At which pressure does Mo2TeSe2S (P3m1) have a density of 7.611 g/cm³? We accept a deviation of 0.040 g/cm³. The calculations use PBE+D3(BJ) in the unnamed plane-wave code. Only the settings 0, 2, 4, 6 and 8 GPa can be used for the runs.

Run 1 is at 0 GPa. We get 7.009 g/cm³. With 2 GPa we get 7.259 g/cm³. We chose this setting because the last value was too low and pressure raises the density. A straight line through the last two runs reaches the target at about 4.8 GPa. The nearest available setting is 4 GPa. It gives 7.457 g/cm³. We draw a straight line through the last two results. It meets the target at about 5.6 GPa. We run at 6 GPa, the closest setting we have, and get 7.629 g/cm³. The result is within the tolerance. The search is done.

For reference, the table below lists the runs in the order in which they were carried out.

```
pressure (GPa)  density (g/cm³)
0                         7.009
2                         7.259
4                         7.457
6                         7.629
```